### Crystals of four elements: a search on band gap

Question: which of 14 crystals of four elements has a band gap of 1.79 eV, within 0.20 eV? We calculate the band gap one candidate at a time, using PBEsol0 in VASP. The crystal structures were relaxed beforehand with PBEsol. The table below gives the known mean atomic mass of each candidate.

```
candidate,structure,mean atomic mass (u)
YScGaN3,P3m1,40.93
Cd2GeSnO6,R3,51.22
Al2GaIn3As6,P-4m2,76.47
Ba2ScNbO6,Fm-3m,50.85
La4Pt4Bi3Sb,P-43m,173.72
AlGaSbP,P3m1,62.36
Zn5TeSe2S2,I-4m2,67.66
NaLiNb2O6,R3,31.17
La3AgAu2O6,C2/m,84.54
BeCdSeS,R3m,58.11
CdAg2GeSe4,P1,89.58
Cs2SnI3Cl3,R3m,96.84
TiGe2SnO6,P4/mmm,40.78
ScGaInN3,P3m1,45.25
```

For crystals of four elements, earlier results link mean atomic mass and band gap. As the mean atomic mass rises, the band gap usually falls. The choice follows that link.

1. For CdAg2GeSe4, the first candidate, we get 1.29 eV.
2. Since the value is too low, we look for a lower mean atomic mass. Al2GaIn3As6 has 76.47 u. It gives 1.87 eV.

The result is close enough to the target. So this crystal is the one we wanted.